Which of 8 crystals of space group P31m reaches an estimated Vickers hardness of 5.10 GPa, within 0.30 GPa? To answer this, I computed the estimated Vickers hardness of one candidate at a time with PET-OMat-S in UPET. From earlier calculations, I compiled the bulk modulus of all candidates, as listed below.

| candidate | bulk modulus (GPa) |
|---|---|
| AlGa2In3N6 | 138.79 |
| AlGa2In3As6 | 51.47 |
| AlGa2In3Sb6 | 39.84 |
| Al3GaB2Sb6 | 56.04 |
| AlGa2In3P6 | 66.68 |
| Al2GaIn3As3P3 | 60.32 |
| Al3GaB2P6 | 96.41 |
| Ga6PN5 | 142.01 |

Earlier results for crystals of space group P31m show that those with a higher bulk modulus mostly have a higher estimated Vickers hardness. I used this trend to guide the choice of candidates. The search opened with AlGa2In3Sb6, which yielded 3.21 GPa. The value falls short of the target. I therefore chose a candidate with a higher bulk modulus, namely Al2GaIn3As3P3 (60.32 GPa), and obtained 4.88 GPa. With 4.88 GPa, Al2GaIn3As3P3 lies within the tolerance of the target. The search took two runs.